One candidate at a time, SevenNet-l3i5+D3(BJ) calculations in SevenNet are used to find which of 10 crystals of space group Cm that contain sulfur reaches a formation energy of -0.9986 eV/atom, to within 0.0300 eV/atom.

Earlier calculations give the mean nearest-neighbour distance of all candidates. They are collected in the following table.

\begin{tabular}{lr}
\hline
candidate & mean nearest-neighbour distance (Å) \\
\hline
HfSn2Se4S2 & 2.6240 \\
Al6TeSe2S3 & 2.4111 \\
BiSb3Te4S2 & 2.9224 \\
In6Te4SeS & 2.7642 \\
MgZn3S4 & 2.3429 \\
Ga6SeS5 & 2.3524 \\
KPH2SO3 & 1.4953 \\
In6TeSe2S3 & 2.6138 \\
Mg3Cd3Se2S4 & 2.6340 \\
Ga6TeSe2S3 & 2.4359 \\
\hline
\end{tabular}

In earlier results for crystals of space group Cm that contain sulfur, the formation energy is mostly higher where the mean nearest-neighbour distance is larger. This was taken as a guide for the search among crystals of space group Cm that contain sulfur.

The first candidate is In6Te4SeS. Its formation energy comes out as -0.3548 eV/atom.

Above target, hence a candidate with a smaller mean nearest-neighbour distance: Ga6SeS5 (mean nearest-neighbour distance 2.3524 Å) gives -0.6998 eV/atom.

This is too high, so a crystal with a smaller mean nearest-neighbour distance is taken next: MgZn3S4, with 2.3429 Å. It gives -1.0224 eV/atom.

This crystal is the one sought, and the search ends here.